The question was at which biaxial strain in the (11-20) plane the volume per atom of Zr2TaNbN4 (P-6m2) comes to 11.61 Å³, within 0.02 Å³. We answered it with PET-OMat-S calculations in UPET 0.3.1. Calculations are available only at -0.75, 0, +0.75 and +1.5 %.

The first run, at +0.75 %, gave 11.50 Å³.
So far the result is too low. It is known that stretching a crystal usually gives it more volume. The search therefore moves to +1.5 %. There the value is 11.62 Å³.
This lies within the tolerance of the target value. No further runs are needed.